### The density of NiGe (Pnma) as a function of biaxial strain in the (001) plane

Calculations with PBEsol in VASP 6.6.1 are used to answer one question: at which biaxial strain in the (001) plane does NiGe (Pnma) reach a density of 8.390 g/cm³, within 0.010 g/cm³? The choice is restricted. Runs are possible at -1, 0, +1 and +2 %, and not at values in between.

The search begins at 0 %, and this run gives 8.313 g/cm³. Here the result is too low. Since stretching a crystal usually lowers its density, we can tell where to look rather than guess. The next run uses -1 %, and it yields 8.392 g/cm³. That is close enough to 8.390 g/cm³, and we can stop here. Between the runs, an interpolation places exactly 8.390 g/cm³ at about -0.97 %.